## Setting the biaxial strain in the (110) plane so that ZrHf3O8 (P-4m2) has the required band gap

The band gap of ZrHf3O8 (P-4m2) is to be brought to 4.339 eV, within 0.008 eV, by choosing the biaxial strain in the (110) plane. Each run is a PBE calculation in VASP. The runs are restricted to 0, +1, +2 and +3 %, and no other settings are available.

We start at 0 % and obtain 4.359 eV.

The first run, at the outermost setting, gave a value that is too high. With that, the search can only move in one direction. Next comes +1 %, with a result of 4.334 eV. This is within the tolerance of the target, so the search ends here.